The question was at which biaxial strain in the (001) plane the effective hole mass of Hf2SiGeO8 (P-4m2) would reach 3.14 mₑ, within 0.02 mₑ, and we answered it with LDA calculations in SIESTA 5.4.2. Before any of this, the crystal structures had been relaxed with PBEsol. Only the settings 0, +0.5, +1 and +1.5 % are admissible for the calculations.

Our first try was at +0.5 %, which came out at 3.21 mₑ. The value so far was too high. One point could not tell us the direction, so a second run at 0 % was needed, and it gave 3.44 mₑ. The last move took us away from the target, so next we tried +1.5 %, on the other side. The result was 2.98 mₑ. The linear estimate from the last two runs put the target at about +0.98 %, so we went to +1 %, the nearest available setting. That gave 3.14 mₑ. That fell inside the tolerance, and we were done after four runs.